## MoSnSe4 (P-3m1): the pressure required for a given lattice parameter c

For MoSnSe4 (P-3m1), the pressure was sought at which the lattice parameter c equals 24.07 Å, within 0.04 Å. The answer was obtained from PBE+D3(BJ) calculations in VASP 6.6.1. Only 0, 1, 2 and 3 GPa are available as settings for these runs.

At 0 GPa, the first run gave 24.84 Å. The run so far gave a value that is too high, and pressure usually shortens the lattice parameters. This points towards 2 GPa, which was run next and gave 24.28 Å. The last two runs, joined by a straight line, reach the target at about 2.8 GPa. The run at 3 GPa, the nearest available setting, gave 24.08 Å. The target of 24.07 Å is met within the tolerance, so no further runs were needed.

All runs described above are listed below in the order in which they were made.

```
pressure (GPa)	c (Å)
0	24.84
2	24.28
3	24.08
```